On the pressure required for a given Fermi velocity of Si2GeC (P3m1)

This section seeks the pressure that brings the Fermi velocity of Si2GeC (P3m1) to 5.964 ×10⁵ m/s within 0.070 ×10⁵ m/s, using a series of rev-vdW-DF2 calculations in VASP. The crystal structures had been relaxed beforehand with PBEsol. The set of settings at which calculations were possible is limited to 0, 2, 4 and 6 GPa.

A first run is made at 2 GPa, giving 5.750 ×10⁵ m/s.

Being too low, the first value calls for a second run, since the appropriate direction cannot be inferred from one result. At 4 GPa, the value is 6.092 ×10⁵ m/s.

No available setting meets the target. The target of 5.964 ×10⁵ m/s lies between the results for the neighbouring settings 2 GPa and 4 GPa, yet neither result falls within the tolerance. The closer of the two is 4 GPa, with 6.092 ×10⁵ m/s. Linear interpolation between them reaches the target at approximately 3.3 GPa.